Target: formation energy of -0.2320 eV/atom, tolerance 0.0300 eV/atom, among 14 crystals of space group Pmn2_1 that contain phosphorus. Formation energy is computed per candidate, using PBE in VASP.

For each candidate, volume per atom is already known from earlier calculations:

```
candidate   volume per atom (Å³)
MnFeNi2P2                   11.1
OsAsP                       16.2
OsSbP                       18.3
In2AsP                      28.0
Ca2CoNi6P4                  13.4
NbCo2ReP2                   12.3
OsBiP                       19.7
Al3AsP2                     21.7
GaInP2                      23.5
Cu3PS4                      17.6
Co2ReWP2                    12.1
Al2SbP                      25.1
In2PN                       20.7
Ta2NbCrP4                   15.2
```

Guide for the selection: in earlier results for crystals of space group Pmn2_1 that contain phosphorus, volumes per atom and formation energies mostly rise together.

Run 1, Al2SbP: -0.3479 eV/atom.

This lies below the target. A crystal with a larger volume per atom is tried next: In2AsP, at 28.0 Å³. The result is -0.2314 eV/atom.

Target met. This crystal ends the search after two runs.